Calculations with PBEsol in Quantum ESPRESSO are used to find the thickness of a film with (100) faces at which the density of states near the Fermi level of ZrSi (Pnma) equals 0.533 states/eV per atom within 0.005 states/eV per atom. The choice is limited to 3.5, 6.9, 10.4 and 13.9 Å, since calculations are possible at these settings and at no others.

The search begins at 3.5 Å, with a result of 0.915 states/eV per atom.

The opening run, at the extreme setting, gave a value above the target. That leaves settings on a single side, and 10.4 Å came next, with a result of 0.544 states/eV per atom.

The last step went the right way but not far enough, so 13.9 Å comes next. It gives 0.532 states/eV per atom.

That result is within the tolerance, and the search stops after three runs.